Matching a wanted maximum zone-centre phonon frequency without LO shift among crystals of space group P-3m1

The search covers 15 crystals of space group P-3m1, looking for one with a maximum zone-centre phonon frequency without LO shift of 291.4 cm⁻¹, within 30.0 cm⁻¹. Each candidate is calculated separately with CHGNet 0.3.0 in the chgnet package.

The table shows the mean nearest-neighbour distance for every candidate, taken from earlier calculations.

```
candidate   mean nearest-neighbour distance (Å)
Si5Ge                                    2.3793
Al3Pt2                                   2.5297
Sr2MnSiO6                                2.0062
FeNi2O3                                  2.1286
Sr2MnSnO6                                2.1071
Sr2MnPbO6                                2.1143
Sr2MnGeO6                                2.0895
La3Al2FeO9                               2.0646
Ga3Pt2                                   2.5793
Cs2PtC2                                  2.2716
Fe2Si                                    2.3670
CsScMo2O8                                1.9486
Li2SnO2                                  2.0991
Gd2O3                                    2.3321
VMoN2                                    2.1032
```

The search is guided by earlier results for crystals of space group P-3m1, in which a larger mean nearest-neighbour distance usually came with a lower maximum zone-centre phonon frequency without LO shift.

Calculated first, CsScMo2O8 yields a maximum zone-centre phonon frequency without LO shift of 932.0 cm⁻¹. The value is above the target, so the next choice is Cs2PtC2, with a larger mean nearest-neighbour distance of 2.2716 Å, and it gives 1696.7 cm⁻¹. Against the rule of thumb, Cs2PtC2 takes us further from the target. The mean nearest-neighbour distance is evidently not the only thing that counts, and the search continues. Since the result is too high, the search turns to Al3Pt2, whose mean nearest-neighbour distance is larger at 2.5297 Å. Its result is 282.0 cm⁻¹. This time the value, 282.0 cm⁻¹ for Al3Pt2, lies within tolerance, so the search stops after three runs.